**Finding the share of Al replaced by Ga that gives Al2Te5 (C2/m) a chosen band gap**

The band gap of Al2Te5 (C2/m) is to be brought to 0.63 eV, within 0.02 eV, by choosing the share of Al replaced by Ga. LDA calculations in GPAW 26.7.0 are used. All structures were first relaxed with HSE06+D3. The values were then calculated on these structures. Runs can be made at 0, 25, 50, 75 and 100 % only.

The search starts at 75 %. This gives 0.54 eV. This is too low. One run does not show which way to go. A second run is made at 100 %. It gives 0.48 eV.

The last run moved further from the target. The search turns to 50 %. This yields 0.63 eV. The result lies within the tolerance. No further runs were needed.